Matching a target maximum zone-centre phonon frequency without LO shift across crystals that contain zinc

This search asks which of 11 crystals that contain zinc has a maximum zone-centre phonon frequency without LO shift of 251.1 cm⁻¹, within 20.0 cm⁻¹. We calculate the maximum zone-centre phonon frequency without LO shift with r2SCAN in the unnamed plane-wave code, one candidate at a time. Earlier calculations supply these values of the mean nearest-neighbour distance for the candidates:

```
candidate,structure,mean nearest-neighbour distance (Å)
LaZn2,P6/mmm,2.853
Ac2ZnSn,Heusler,3.479
TiZnO3,Pna2_1,1.901
ZnAg2SnS4,I-4,2.402
ZnAg2GeTe2Se2,P1,2.525
Zn2Cd2Te3Se,P3m1,2.651
HfZnCu2S4,I-42m,2.324
ZnHgSeS,Pmm2,2.439
ZnIn2Ag,Heusler,3.008
ZnO,wurtzite,1.970
HgZnTe2,P3m1,2.704
```

Among crystals that contain zinc, a larger mean nearest-neighbour distance mostly goes with a lower maximum zone-centre phonon frequency without LO shift, according to earlier results. The search uses this to pick candidates.

The first candidate is ZnO, with a maximum zone-centre phonon frequency without LO shift of 545.7 cm⁻¹. Too high, so we choose Zn2Cd2Te3Se, whose mean nearest-neighbour distance is larger at 2.651 Å. Its result is 215.0 cm⁻¹. The last two results, joined by a straight line, point to a mean nearest-neighbour distance of about 2.577 Å. Of the candidates left, ZnAg2GeTe2Se2 lies closest with 2.525 Å. It gives 247.7 cm⁻¹. ZnAg2GeTe2Se2 meets the target with 247.7 cm⁻¹, after three runs.